Among 9 crystals of three elements, one with a formation energy of -1.54 eV/atom is wanted, to within 0.06 eV/atom. The formation energy is obtained for each candidate in turn with MACE-MPA-0, using MACE.

The table below gives the known mean atomic mass of each candidate.

```
candidate  structure  mean atomic mass (u)
ZnGeO3            Cm                    37
TiVFe2        P4/mmm                    53
ZrAg5Sn2        Pmm2                   108
AlAsO4           I-4                    28
Sr3ZnO         Pm-3m                    69
Co4NiCu           Cm                    60
AlIn6As7          Cm                    89
CrPtSe2        P-3m1                   101
ScTaB4          Pmmm                    45
```

Previous work on crystals of three elements shows that a higher mean atomic mass usually goes with a higher formation energy. Within crystals of three elements, this serves as a guide when choosing which candidate to calculate.

Beginning with AlIn6As7, the result is -0.27 eV/atom.

This is too high, so the next candidate has a lower mean atomic mass: ScTaB4, with 45 u. It gives -0.87 eV/atom.

The result is above the target, which points to a crystal with a lower mean atomic mass. AlAsO4, whose mean atomic mass is 28 u, gives -2.16 eV/atom.

Joining the last two results by a straight line gives a mean atomic mass of about 36 u for the target. ZnGeO3, with 37 u, is the closest of those remaining and gives -1.58 eV/atom.

This is the crystal sought, as its value is close enough to -1.54 eV/atom.